### Selection from crystals that contain strontium by elastic constant C12

Among 13 crystals that contain strontium, a crystal with an elastic constant C12 of 18.32 GPa, within 3.00 GPa, was sought. The elastic constant C12 was calculated for one candidate at a time with PBEsol in the unnamed code.

The candidates and their volumes per atom, as obtained in earlier calculations, are as follows.

| candidate | volume per atom (Å³) |
|---|---|
| SrTi2GeO6 (P4/mmm) | 11.548 |
| SrZnCdAs2 (P3m1) | 23.500 |
| SrZn2Ag (P4/mmm) | 20.734 |
| SrSb2O6 (P-31m) | 14.516 |
| SrCaTe2 (P4/mmm) | 33.716 |
| SrLiP (P-62m) | 21.707 |
| Sr2VReS6 (Fm-3m) | 20.080 |
| RbSr2AsBr2 (P-6m2) | 34.245 |
| SrNiGe3 (I4mm) | 18.579 |
| SrPtTeO6 (P312) | 14.144 |
| Sr3TaAl3Si2O14 (P321) | 12.667 |
| SrReF6 (R-3m) | 13.469 |
| SrCu2SiS4 (I-42m) | 19.169 |

Among crystals that contain strontium, a larger volume per atom has mostly gone with a lower elastic constant C12 in earlier results, and the selection was made accordingly.

The calculation for SrNiGe3, taken first, yields 60.02 GPa. The value lies above the target. SrZnCdAs2, whose volume per atom is larger at 23.500 Å³, was calculated next and gives 36.68 GPa. Since the value exceeds the target, SrCaTe2 was taken next because of its larger volume per atom of 33.716 Å³. The result is 34.58 GPa. Too high. Moving to a larger volume per atom, the next candidate is RbSr2AsBr2 (34.245 Å³), which yields 20.39 GPa. The result matches the target of 18.32 GPa within the tolerance, so this is the crystal sought.